Here we look for a biaxial strain in the (001) plane that brings the band gap of Zn2GaPN4 (I-4) to 2.37 eV. The tolerance is 0.01 eV. The runs use PBEsol in VASP. Only a fixed set of settings can be run: 0, +1, +2 and +3 %.

The first try is at 0 %, and it gives 2.45 eV.

Since the first setting was at the end of the list and gave a value that is too high, the remaining settings all lie on one side. We take +2 %. The result is 2.31 eV.

A straight line through the last two points meets the target at roughly +1.1 %. So we try +1 % next. The result is 2.38 eV.

Good, that is within the tolerance. No more runs are needed.